**Target volume per atom of MoP (WC type) and the pressure that yields it**

This section determines the pressure that gives MoP (WC type) a volume per atom of 14.38 Å³, within 0.02 Å³, from PBE calculations in CP2K. The available settings are limited to 0, 1.5, 3 and 4.5 GPa.

The search begins at 0 GPa, which gives 14.62 Å³. The current value is too high. Since pressure lowers the volume per atom, the next run uses 1.5 GPa and gives 14.52 Å³.

A straight line through the last two runs reaches the target at about 3.6 GPa. The nearest available setting is 3 GPa, which gives 14.42 Å³. The value moves toward the target but does not reach it. We go further, to 4.5 GPa, and obtain 14.32 Å³. No setting meets the tolerance. The target of 14.38 Å³ lies between the results for 3 GPa and 4.5 GPa, which are neighbouring settings, but neither result falls within the tolerance. The closer of the two is 3 GPa, with 14.42 Å³. A linear interpolation between the two results reaches the target at about 3.6 GPa.